### Finding the biaxial strain in the (100) plane that gives KAg2PS4 (I-42m) the wanted minimum direct gap

Using GLLB-SC in GPAW, I vary the biaxial strain in the (100) plane until the minimum direct gap of KAg2PS4 (I-42m) is 3.221 eV to within 0.010 eV. The structures are not relaxed at this level. I took them from a PBEsol relaxation done beforehand. I can only run the calculations at 0, +1, +2 and +3 %.

Starting at +1 %, I get 3.058 eV. That falls short of the target. I needed a second point to see the direction and took +2 %: 3.144 eV. Drawing a straight line through the last two points puts the target near +2.9 %. At +3 %, the nearest available, the result is 3.228 eV. This is within tolerance, so the search ends after three runs.